Problem: find the share of B replaced by Ga for which the mean nearest-neighbour distance of BN (zinc blende) is 1.56 Å, within 0.02 Å. Method: calculations with HSE06, carried out in VASP 6.6.1. Only the settings 0, 25, 50, 75 and 100 % are available for the runs, so the answer has to be one of these.

The search begins with a run at 75 %, which gives 1.75 Å. Since the result is too high and one point alone does not give a direction, a second run follows at 25 %. The result is 1.64 Å. The result improved without reaching the target. Continuing in the same direction to 0 % yields 1.56 Å. Since this value lies within the tolerance, no further run is needed.